# BiSb3Te3Se3 (Cm): lattice parameter b against share of Se replaced by S

Question: at which share of Se replaced by S does the lattice parameter b of BiSb3Te3Se3 (Cm) reach 4.1182 Å, within 0.0020 Å? Calculations with PBE+D3(BJ) in VASP 6.6.1 answer it. We can run at 0, 16.7, 66.7, 83.3 and 100 % only.

The first run, at 100 %, gives 4.1028 Å. The opening run took the outermost setting and fell short of the target. This leaves a single direction open. Moving to 83.3 % gives 4.1137 Å. Moving further in the same direction, to 66.7 %, gives 4.1243 Å. The results for 66.7 % and 83.3 % lie on either side of the target 4.1182 Å, but neither is within tolerance. The closest is 83.3 % at 4.1137 Å. A straight line between the two results reaches the target at about 76 %.